The question for this part of the work was which of 8 crystals of space group P2/m reaches a density of 8.20 g/cm³, within 0.06 g/cm³. We answered it with MEAM calculations in LAMMPS, one candidate after another.

Below, each candidate appears with its mean atomic mass, which was available from the outset.

```
candidate  mean atomic mass (u)
Fe3Co2Ni                     57
CoCu5                        63
MgAl                         26
Ni2Pt                       104
Fe3Co2Ni7                    58
MnFe2Co                      56
Ni5Pd                        67
Fe2CoNi                      57
```

Among crystals of space group P2/m, a higher mean atomic mass has generally gone together with a higher density in earlier results, so the search was steered accordingly. The search opened with Ni5Pd, which gave 9.44 g/cm³. That was higher than wanted, so the search continued with Fe3Co2Ni7, which has a lower mean atomic mass at 58 u. Its result was 8.56 g/cm³. Following a straight line through the previous two results, we looked for a mean atomic mass near 54 u. The best match left was MnFe2Co, with 56 u, and it gave 8.05 g/cm³. This is too low, so we turned next to a crystal with a higher mean atomic mass, namely Fe3Co2Ni, whose mean atomic mass is 57 u. It gave 8.21 g/cm³. With this result the sought crystal had been found, and no further candidates were examined.